**Finding a crystal with a chosen minimum direct gap among crystals that contain sodium**

Which of these 11 crystals that contain sodium has a minimum direct gap of 1.86 eV, within 0.08 eV? We calculate the minimum direct gap with PBE in GPAW 26.7.0, one candidate at a time. Before these calculations, the structures had been relaxed with PBEsol, which is not the method used for the values here. We do know one thing in advance: the mean atomic mass of each candidate, listed below.

| candidate | structure | mean atomic mass (u) |
|---|---|---|
| NaNbSe2 | P6_3/mmc | 68.46 |
| NaVO3 | C2/c | 24.39 |
| NaLiCrO4 | Cmcm | 20.85 |
| NaLi2F3 | P2/m | 15.64 |
| NaHf2SbO6 | I-42m | 59.77 |
| NaLaTi2O6 | P4/mmm | 35.36 |
| NaS | P6_3/mmc | 27.52 |
| Na3AsS3 | R3c | 34.30 |
| Na2YTe2F | Cmmm | 68.18 |
| NaZnP | P4/nmm | 39.78 |
| NaNbO3 | Cmcm | 32.78 |

Earlier results for crystals that contain sodium suggest a trend: a higher mean atomic mass usually comes with a smaller minimum direct gap. The choice of candidates follows this trend.

The first candidate is NaZnP, and its minimum direct gap comes out as 0.96 eV. The result is below the target, so the next candidate should have a lower mean atomic mass. We take NaNbO3, whose mean atomic mass is 32.78 u, and get 1.85 eV. So this crystal fits the target within the tolerance, and we stop here.